To find a crystal among 13 crystals of space group Pm with a mean nearest-neighbour distance of 1.985 Å (within 0.030 Å), I calculated candidates one at a time using MACE-MPA-0 in MACE. Each candidate's mean atomic mass is already available and listed here.

```
candidate    mean atomic mass (u)
HfTi2NbO8                    41.3
Mg3Zn4CdSe8                  67.4
Ni3PdSi4                     49.4
TaNbC2                       74.5
FeCo2Ni5                     58.4
CoPd3Si2Ge2                  72.5
Zr2SiGeO8                    34.3
Zn3CoO4                      39.9
SiGeSnN4                     39.4
Zn3PbTe2Se2                 102.1
AlGaIn4Sb6                  107.2
CoPtSiGe                     88.7
MgSnO2                       43.8
```

The choice is guided by a trend seen in earlier results for crystals of space group Pm: a higher mean atomic mass mostly goes with a larger mean nearest-neighbour distance.

For Zr2SiGeO8, the first candidate, the calculation gives 1.921 Å.

That is too low, so a crystal with a higher mean atomic mass comes next: SiGeSnN4, whose mean atomic mass is 39.4 u. It gives 1.813 Å.

Here SiGeSnN4 breaks the rule of thumb, moving away from the target, so more than mean atomic mass matters. Since the result is below the target, I picked Ni3PdSi4, with a higher mean atomic mass of 49.4 u, and got 2.317 Å.

The last two results, joined by a straight line, reach the target at a mean atomic mass of about 42.8 u. So next is MgSnO2, with 43.8 u, giving 2.051 Å.

From a linear estimate, the target should be near a mean atomic mass of 42.4 u. Among the remaining crystals, HfTi2NbO8 (41.3 u) is closest and gives 1.982 Å.

This crystal matches 1.985 Å within tolerance, which ends the search.